The strain along [100] under uniaxial stress required for the volume per atom of WMo3S8 (Imm2) to reach 17.36 Å³, within a tolerance of 0.01 Å³, is located by a series of PBE+D3(BJ) runs in VASP. The accessible settings were limited to 0, +0.5, +1 and +1.5 %, and no intermediate values were considered.

An initial run at +1 % yields 17.41 Å³. The current value was too high. Given that stretching a crystal usually gives it more volume, a run at +0.5 % was carried out, and 17.36 Å³ was found. The tolerance is therefore satisfied, and the search was completed after two runs.